### Determination of the share of Ti replaced by V that yields a target volume per atom in TiO2 (Pbca)

For TiO2 (Pbca), the share of Ti replaced by V is sought that yields a volume per atom of 10.531 Å³, with a tolerance of 0.030 Å³. Answers are obtained from r2SCAN calculations carried out with the unnamed plane-wave code. The set of settings at which runs were possible comprises 0, 37.5, 50, 87.5 and 100 % and no others.

A first calculation is made at 50 %, giving 10.467 Å³.

Because the value is too low and one run alone does not reveal which way to proceed, a second calculation at 100 % is carried out. It returns 10.179 Å³.

A linear estimate based on the last two runs places the target near 39 %. The closest available setting is 37.5 %, which yields 10.538 Å³.

The value thus meets the target of 10.531 Å³ within the stated tolerance, and the search ends here after three runs.